### Selecting from crystals that contain indium by net spin moment per atom

Here the question is which of 10 crystals that contain indium reaches a net spin moment per atom of 1.22 μB, within 0.07 μB. The candidates are calculated with r2SCAN in the unnamed plane-wave code, one at a time.

The table below lists the volume per atom of each candidate, taken from earlier calculations.

| candidate | structure | volume per atom (Å³) |
|---|---|---|
| InFe2Pb | Imm2 | 19.402 |
| La2TiInO6 | R-3 | 13.218 |
| V2Zn5In | C222 | 15.580 |
| MnIn2O4 | spinel | 13.154 |
| TmInCu2 | Heusler | 17.665 |
| In2CoNi | P4/mmm | 15.203 |
| NaGdInHg | P4/nmm | 25.299 |
| NaEuInHg | P4/nmm | 27.385 |
| GaInCuO4 | R3m | 11.536 |
| MnInCu4 | P6_3mc | 13.733 |

Since earlier results for crystals that contain indium show that a larger volume per atom mostly goes with a larger net spin moment per atom, we can use the volume per atom to guide the choice. First we calculate NaGdInHg and obtain 1.84 μB. Too high. InFe2Pb, with a smaller volume per atom of 19.402 Å³, comes next. It yields 1.25 μB. That is close enough to 1.22 μB, and the search ends with this crystal.